At which biaxial strain in the (111) plane does the volume per atom of MgAg (CsCl type) reach 18.107 Å³, within 0.040 Å³? I ran PBEsol calculations in VASP to find out. For this check, the available settings are -1.5, -0.75, 0, +0.75 and +1.5 %, so the answer has to come from one of those.

Run 1 at +0.75 % comes out at 17.911 Å³. Stretching a crystal usually gives it more volume. Given that the value is too low, +1.5 % is the sensible next setting, and it gives 18.132 Å³. Good enough. The search ends here, after two runs in total.